Problem: at which strain along [001] under uniaxial stress does the minimum direct gap of FeS2 (Pnnm) reach 2.784 eV, within 0.010 eV? Calculations with HSE06 in VASP answer this. Before these calculations, the structures were relaxed with PBEsol. The set of settings for which results can be obtained is limited to -1.5, 0, +1.5 and +3 %.

A first calculation at 0 % returns 2.740 eV. The value is too low, and the direction is not yet known. A second run at +1.5 % gives 2.645 eV. Since the last step increased the distance to the target, -1.5 % is tried next. The result is 2.790 eV. The deviation from the target 2.784 eV is within the tolerance. The search ends here. Interpolation places exactly 2.784 eV at roughly -1.32 %.